The search covers 11 crystals that contain oxygen, and ends when a candidate with a density of 4.8 g/cm³, within 0.2 g/cm³, is found. Each PBEsol calculation is done in VASP. The table below gives the known mean atomic mass of every candidate.

| candidate | structure | mean atomic mass (u) |
|---|---|---|
| Li5BiO | F-43m | 37.1 |
| AlInO2 | R-3m | 43.4 |
| MgFeO3 | R-3 | 25.6 |
| SrPt2O6 | P-31m | 63.8 |
| YBiSbBrO4 | I4/mmm | 70.4 |
| Sr3Ti2RuO9 | P-3m1 | 40.2 |
| KGaSeO | Pmm2 | 50.9 |
| Cd2AgH3O | P4/mmm | 50.2 |
| MgPbO2 | Amm2 | 65.9 |
| CaSi2O5 | C2/c | 22.0 |
| ZnFe2Co3O8 | Imm2 | 34.4 |

Earlier results for crystals that contain oxygen show that those with a higher mean atomic mass mostly have a higher density, which guides the choice of candidate.

The search starts with YBiSbBrO4, which gives 7.2 g/cm³.

Since this lies above the target, the next candidate is AlInO2, with a lower mean atomic mass of 43.4 u. It gives 6.2 g/cm³.

This is too high, so a crystal with a lower mean atomic mass is tried next: MgFeO3, whose mean atomic mass is 25.6 u. It gives 4.5 g/cm³.

On a linear estimate, the target corresponds to a mean atomic mass near 28.7 u. Among the remaining crystals ZnFe2Co3O8 is closest, at 34.4 u, and its result is 6.2 g/cm³.

The search ended without a match. Going by the results so far and the rule that guided the search, the wanted crystal should have a mean atomic mass between 25.6 u and 34.4 u, but none of the untried candidates falls within that range. The closest result was that of MgFeO3, at 4.5 g/cm³.